At what pressure does the minimum direct gap of GaAlP2 (P3m1) reach 2.5 eV, to within 0.1 eV? We answer this with calculations using r2SCAN in GPAW 26.7.0. We can carry out runs at 0, 5, 10 and 20 GPa and at no other settings.

Starting at 0 GPa, we find 2.1 eV.

Starting at an end of the range gave a value that was too low. That leaves a single direction to search in, and the next choice is 5 GPa. It yields 2.3 eV.

A linear estimate from the last two runs puts the target near 10.0 GPa. The nearest setting we can use is 10 GPa, and it gives 2.5 eV.

This meets the tolerance, and no further runs are needed.

All of these runs are gathered in the table that follows, listed in the order in which they were done.

```
pressure (GPa)  minimum direct gap (eV)
0                                   2.1
5                                   2.3
10                                  2.5
```